Problem: at which pressure does the change in volume per atom of Mg3BiAs2P (P-6m2) reach −1.45 %, within 0.20 %? We answer this with r2SCAN calculations in VASP. Calculations are available only at the following settings: 0.5, 1, 1.5 and 2 GPa.

Starting at 1 GPa, the calculation yields −2.09 %. The value is too low, but one result does not show the direction. A second run at 0.5 GPa gives −1.07 %. Between the neighbouring settings 0.5 GPa and 1 GPa lies the target, −1.45 %, but neither result is within the tolerance. The search therefore ends without a match. The closest is 0.5 GPa, giving −1.07 %. Interpolating in a straight line gives about 0.69 GPa.